Here we search among crystals. There are 13 crystals of two elements to choose from. We want a formation energy of -1.6105 eV/atom (within 0.0700 eV/atom). Each calculation uses ABINIT with LDA and covers one candidate.

We already know the mean nearest-neighbour distance of every candidate from earlier calculations. Here they are.

| candidate | structure | mean nearest-neighbour distance (Å) |
|---|---|---|
| Zr2Fe | I4/mcm | 2.649 |
| BN | P6_3/mmc | 1.437 |
| NbAl | Cmmm | 2.779 |
| HfPd2 | I4/mmm | 2.735 |
| Al4Ag | I4/mmm | 2.785 |
| TaN | WC type | 2.197 |
| WS2 | P6_3/mmc | 2.386 |
| TaV3 | Fm-3m | 2.612 |
| Al2O3 | Cmc2_1 | 1.710 |
| AlN | zinc blende | 1.876 |
| BaSn | Cmcm | 3.237 |
| VC | WC type | 2.077 |
| VSi2 | P6_422 | 2.453 |

For crystals of two elements, past results show a trend. When the mean nearest-neighbour distance is larger, the formation energy is mostly higher as well. We let this guide the search.

Our first calculation is for NbAl. It gives -0.2983 eV/atom.

Too high, so the next pick has a smaller mean nearest-neighbour distance. That is VC, at 2.077 Å, and it comes out at -0.1779 eV/atom.

The result for VC moved away from the target. This goes against the rule of thumb. So the mean nearest-neighbour distance is not all that counts. We carry on. Since the value exceeds the target, the next candidate should have a smaller mean nearest-neighbour distance. This is BN, at 1.437 Å, which yields -1.5475 eV/atom.

That is our crystal. In total we made three runs.